This section looks for the biaxial strain in the (100) plane that gives Ta3NbO10 (Pm) a minimum direct gap of 1.894 eV, within 0.030 eV. All runs use PBE in CP2K. These calculations start from structures relaxed with PBEsol. Calculations are available only at 0, +1.5, +3 and +4.5 %.

At +3 %, the first run gives 2.032 eV. The value so far is above the target. The direction of change is not yet known. A second run at 0 % gives 2.414 eV. A straight line through the last two runs reaches the target at about +4.1 %. The nearest available setting is +4.5 %. It gives 1.907 eV. The result matches the target of 1.894 eV within the tolerance. No further run is needed.